Which share of P replaced by Sb gives GaInP2 (R3m) a density of 4.88 g/cm³, within 0.05 g/cm³? Runs with PET-MAD-S 1.6 in UPET 0.3.1 are carried out until this is settled. Each run must use one of the following settings: 0, 25, 50, 75 and 100 %.

We begin at 0 % and obtain 4.46 g/cm³.

An extreme setting was tried first. Its result falls short of the target, which leaves settings on one side only. Next: 25 %, with 4.86 g/cm³.

The result falls within the tolerance, and the search stops after two runs.